At which biaxial strain in its plane does the ionisation energy of WMoSe4 (single layer) reach 5.290 eV, within 0.010 eV? We answer this with calculations using PBE in Quantum ESPRESSO. All structures had first been relaxed with PBEsol. The properties were then calculated with another method. The available settings are -2.4, -1.2, 0, +1.2 and +2.4 %. Values between them cannot be run.

The first run, at 0 %, gives 5.176 eV. This is too low. One run does not show which direction to go, so a second run is made at -2.4 %. It gives 5.077 eV.

The linear estimate from the last two runs is about +2.8 %. At +2.4 %, the nearest available setting, the result is 5.296 eV. This is within the tolerance, so the search ends.

The table below lists all runs described above, in the order in which they were made.

```
strain (%)  ionisation energy (eV)
0                            5.176
-2.4                         5.077
2.4                          5.296
```